We now ask which of 11 crystals with the cubic perovskite structure has a Young's modulus of 295 GPa, within 10 GPa. The Young's modulus is calculated with SevenNet-0+D3(BJ) in SevenNet, one candidate at a time. The table below summarizes the mean nearest-neighbour distance of each candidate, taken from earlier calculations.

```
candidate,mean nearest-neighbour distance (Å)
CsPbI3,3.4118
CsSrI3,3.4466
BaLiCl3,2.6322
BaHfS3,2.6882
KTaO3,2.1707
BaLiH3,2.1372
CsBaI3,3.5705
YAlO3,1.9983
CsSnI3,3.3342
BaSnO3,2.2528
BaLiF3,2.1761
```

To choose among the candidates, we use a trend seen in earlier results for crystals with the cubic perovskite structure: those with a larger mean nearest-neighbour distance mostly show a lower Young's modulus.

The first candidate is CsBaI3, and its Young's modulus comes out as 22 GPa.

This is too low, so we turn to a crystal with a smaller mean nearest-neighbour distance: YAlO3, whose mean nearest-neighbour distance is 1.9983 Å. It gives 291 GPa.

That matches the target of 295 GPa, so this is the crystal we wanted, and the search is complete after two runs.